We are looking for a crystal among 10 crystals of space group R3 whose band gap is 0.86 eV, to within 0.10 eV. Each candidate is calculated with TPSS in VASP 6.6.1, one after the other. We did not relax the structures with the same method. They had been relaxed with PBEsol before these calculations.

The following table lists the mean atomic mass of each candidate, known before the search.

| candidate | mean atomic mass (u) |
|---|---|
| FeRuBi2O6 | 67 |
| ScAl2InO6 | 31 |
| Si7Ge | 34 |
| TiFe2PbO6 | 46 |
| SrSiSb | 79 |
| Li2NbBiO6 | 41 |
| CaTiFe2O6 | 30 |
| Li2TaVO6 | 34 |
| Co3PtSi4 | 61 |
| MgCuGeSnO6 | 38 |

Earlier results for crystals of space group R3 show that those with a higher mean atomic mass mostly have a smaller band gap. We use this to guide the choice of candidates.

The search begins with Si7Ge, with a band gap of 0.00 eV. The result is below the target, which points to a crystal with a lower mean atomic mass. Next is CaTiFe2O6 (30 u), giving 0.86 eV. With this value inside the tolerance, the search is complete and this crystal is the answer.